Sought is the thickness of a film with (110) faces that brings the electron affinity of AlSb (zinc blende) to 4.87 eV, to within 0.04 eV, as calculated with PBE in GPAW. Results can be obtained for 6.6, 11, 15.4 and 19.8 Å, and for no other settings.

At 19.8 Å, the first run gives 4.12 eV. Result of the first run: too low, at an extreme setting. That leaves the settings on one side only. Next: 11 Å, which gives 4.26 eV. The value moved toward the target without reaching it. Going further, to 6.6 Å, gives 4.86 eV. Here the result meets the target of 4.87 eV within the tolerance, and the search is finished.